Identifying a crystal with a given maximum zone-centre phonon frequency without LO shift among crystals of space group R32

Among 11 crystals of space group R32, the crystal with a maximum zone-centre phonon frequency without LO shift of 246.1 cm⁻¹, within 20.0 cm⁻¹, was searched for by calculating candidates individually with r2SCAN in the unnamed code.

For reference, the previously calculated mean nearest-neighbour distance of each candidate is given in the table.

```json
[
  {"candidate": "Zr3Te2S", "mean nearest-neighbour distance (Å)": 2.82},
  {"candidate": "W5Mo3", "mean nearest-neighbour distance (Å)": 2.60},
  {"candidate": "ZnSnO3", "mean nearest-neighbour distance (Å)": 2.03},
  {"candidate": "YInO3", "mean nearest-neighbour distance (Å)": 2.18},
  {"candidate": "Ti3Al2W3", "mean nearest-neighbour distance (Å)": 2.57},
  {"candidate": "YGaO3", "mean nearest-neighbour distance (Å)": 2.06},
  {"candidate": "LaLuIn2O6", "mean nearest-neighbour distance (Å)": 2.15},
  {"candidate": "In4Se3S3", "mean nearest-neighbour distance (Å)": 2.64},
  {"candidate": "ScGaO3", "mean nearest-neighbour distance (Å)": 1.99},
  {"candidate": "YTlO3", "mean nearest-neighbour distance (Å)": 2.22},
  {"candidate": "YAlO3", "mean nearest-neighbour distance (Å)": 2.01}
]
```

For crystals of space group R32, previous calculations indicate that those with a larger mean nearest-neighbour distance mostly have a lower maximum zone-centre phonon frequency without LO shift, and the next candidate was chosen on this basis.

The search started with YTlO3, yielding 557.2 cm⁻¹.

To lower the value, a candidate with a larger mean nearest-neighbour distance was selected. In4Se3S3, with 2.64 Å, gave 288.9 cm⁻¹.

Since the value was too high, Zr3Te2S was calculated next, its mean nearest-neighbour distance of 2.82 Å being larger. The result was 254.5 cm⁻¹.

This crystal thus satisfies the target of 246.1 cm⁻¹ and concludes the search.